At what pressure does InTe (I4/mcm) reach a volume per atom of 30.888 Å³, to within 0.400 Å³? To find out, we run SevenNet-l3i5 calculations in SevenNet at several settings. The set of settings that can be run is fixed to 0, 2, 4, 6 and 8 GPa.

We start at 0 GPa and get 33.926 Å³. The result so far is too high. Since pressure lowers the volume per atom, the next run moves to 4 GPa, which gives 28.848 Å³. A straight line through the last two runs reaches the target at about 2.4 GPa. The nearest available setting is 2 GPa, which gives 30.742 Å³. At 2 GPa we reach 30.742 Å³, so the target is met. In all, three runs were needed.